The question is this. At which pressure does the elastic constant C44 of MgH2O2 (P-3m1) reach 38 GPa, within 1 GPa? Calculations with PBE+D3(BJ) in Quantum ESPRESSO 7.5 will answer it. Runs are possible at 0, 1.5, 3 and 6 GPa, and at no other setting.

The first run, at 0 GPa, gives 29 GPa. The value from the first run is too low. That run used the outermost setting, so nothing lies further in that direction. We therefore turn to 3 GPa, and obtain 38 GPa. The target of 38 GPa is thus met. The search required two runs.